Question: at what biaxial strain in the (001) plane does the density of PdBi2 (I4/mmm) reach 12.00 g/cm³, within 0.02 g/cm³? I answered this with PBE+D3(BJ) calculations in the unnamed plane-wave code. Only -2.4, -1.2, 0, +1.2 and +2.4 % can be run, and nothing in between.

First run, at +1.2 %: 11.95 g/cm³. The value so far is too low. Since stretching a crystal usually lowers its density, the next setting to try is 0 %, which gives 12.07 g/cm³. The target of 12.00 g/cm³ falls between the results for 0 % and +1.2 %, which are adjacent settings, and both miss it by more than the tolerance. Best available: +1.2 %, giving 11.95 g/cm³. A straight line between the two reaches the target near +0.7 %.